**Finding the thickness of a film with (11-20) faces at which WP (WC type) reaches a target work function**

This section seeks the thickness of a film with (11-20) faces that brings the work function of WP (WC type) to 4.739 eV, within 0.010 eV. The calculations are done with PBEsol in VASP 6.6.1. Within this work, runs are possible at 4.8, 6.4, 8 and 9.6 Å and at no other settings.

With 9.6 Å as the first setting, the result is 4.786 eV.

A value that is too high at an end of the range leaves just one direction to go. So the search moves to 6.4 Å. This run gives 4.666 eV.

Between 6.4 Å and 9.6 Å the target must be reached, so a run is made at 8 Å, giving 4.737 eV.

The tolerance is satisfied at this point, which concludes the search.